# Which of the crystals that contain hafnium has the required volume per atom

Among 9 crystals that contain hafnium, we seek one whose volume per atom is 23.144 Å³, to within 0.600 Å³. Each candidate is calculated in turn with MACE-MPA-0+D3(BJ), using MACE 0.3.16. The known values of the mean atomic mass for the candidates are given in the following table.

```
candidate	structure	mean atomic mass (u)
HfGeN2O	Cm	59
HfSnSe2S2	P3m1	87
ZrHfSe4	P2/m	98
HfSi3O8	Immm	33
HfSiO4	C2/c	45
Hf3N2O3	Cmcm	76
BaSrHfTiO6	P4_2/mmc	55
MgHfAl2O6	R32	35
Hf2TiVO8	Cm	49
```

Among crystals that contain hafnium, a higher mean atomic mass has mostly gone together with a larger volume per atom in earlier results. We use this tendency to choose among the candidates. For HfSi3O8, the first candidate, the volume per atom is found to be 9.020 Å³. This is too low, so a crystal with a higher mean atomic mass is taken next: HfSnSe2S2, with a mean atomic mass of 87 u. It gives 23.408 Å³. This meets the requirement, and the search is complete after two runs.